Here is a search problem. Which of these 10 crystals of space group P3m1 has a band gap of 0.7 eV to within 0.1 eV? We answer it with GPAW 26.7.0 at the GLLB-SC level, one candidate after another. A relaxation with PBEsol provided the crystal structures for these calculations.

The candidates and their known mean atomic mass are as follows.

```json
[
  {"candidate": "Pb2SeS", "mean atomic mass (u)": 131.36},
  {"candidate": "Si5PbC6", "mean atomic mass (u)": 34.97},
  {"candidate": "Zn2Cd2Te2SeS", "mean atomic mass (u)": 90.23},
  {"candidate": "ScAl2N3", "mean atomic mass (u)": 23.49},
  {"candidate": "Cd4HgTe5", "mean atomic mass (u)": 128.82},
  {"candidate": "Al2InAsP2", "mean atomic mass (u)": 50.94},
  {"candidate": "Zn2Pb2SeS3", "mean atomic mass (u)": 90.04},
  {"candidate": "MgZnCd2S4", "mean atomic mass (u)": 55.34},
  {"candidate": "Zn2HgS3", "mean atomic mass (u)": 71.25},
  {"candidate": "Al3InN4", "mean atomic mass (u)": 31.47}
]
```

Earlier results for crystals of space group P3m1 show that those with a higher mean atomic mass mostly have a smaller band gap. We use this to guide the choice.

1. We start with Zn2HgS3, which gives 1.7 eV.
2. Too high a result points to a higher mean atomic mass, and Zn2Cd2Te2SeS, at 90.23 u, is calculated next, yielding 1.4 eV.
3. Since the result exceeds the target, the next candidate has a higher mean atomic mass. This is Cd4HgTe5 (128.82 u), which gives 0.6 eV.

This crystal fits the target, and the search is done.